**Looking through crystals that contain aluminium for a target effective hole mass**

Here is how I searched the 8 crystals that contain aluminium for one with an effective hole mass of 0.42 mₑ, to within 0.02 mₑ. Each effective hole mass was calculated separately with rSCAN in Quantum ESPRESSO. The geometries come from an earlier relaxation with r2SCAN, not from these calculations.

The table below lists the minimum direct gap of each candidate, taken from earlier calculations.

```
candidate  structure  minimum direct gap (eV)
AlBN2           P3m1                     4.84
ScAl3N4        Pm-3m                     2.59
YAl3N4         Pm-3m                     2.08
CaHfAl2O6        R32                     4.27
La2ScAlO6       I4/m                     3.92
YScAl2N4          Cm                     2.18
Al5BN6          P3m1                     4.47
CaZrAl2O6        R32                     4.24
```

The choice was guided by earlier results for crystals that contain aluminium, where those with a larger minimum direct gap mostly also have a larger effective hole mass.

For AlBN2, the first one I calculated, the result was 0.85 mₑ. Since the result was above the target, I moved to ScAl3N4, with a smaller minimum direct gap of 2.59 eV, and got 0.43 mₑ. This is therefore the crystal the search was meant to find, reached after two runs.